The minimum direct gap of ScSbTe2Se (P2_1/m) is to reach 1.373 eV, within 0.009 eV, by a suitable choice of biaxial strain in the (001) plane. Calculations with HSE06 in VASP find it. The structures had been relaxed beforehand with a different method, r2SCAN+D3(BJ). The available settings are limited to -4.5, -3, -1.5 and 0 %.

The first run, at 0 %, gives 1.560 eV. An end setting was used first and its value is too high. Only one side is left to search, and −3 % comes next, with 1.499 eV.

The last step went the right way but not far enough, so the next run is at −4.5 %, further on. It gives 1.378 eV. This is within the tolerance, and the search stops here, after three runs.